Adjusting biaxial strain in the (001) plane to reach a target strain normal to the plane in Gd2CuO4 (I4/mmm)

At which biaxial strain in the (001) plane does Gd2CuO4 (I4/mmm) have a strain normal to the plane of 2.1 %, to within 0.2 %? Calculations with MACE-MPA-0 in MACE are used to answer this. At present, the calculations can be carried out at -3, -1.5, +1.5 and +3 % only.

The search begins at +3 %, which gives -1.6 %. Our value at this stage is too low, and a crystal that is stretched in a plane usually gets thinner across it. The next setting is therefore -1.5 %, with a result of 1.0 %. Next, -3 % is chosen as the setting nearest to -3.4 %, where a straight line through the last two runs meets the target. It gives 2.1 %. That is close enough to 2.1 %, and the search stops after three runs.

In the table that follows, each run described so far is listed in the order in which it was made.

| strain (%) | normal strain (%) |
|---|---|
| 3 | -1.6 |
| -1.5 | 1.0 |
| -3 | 2.1 |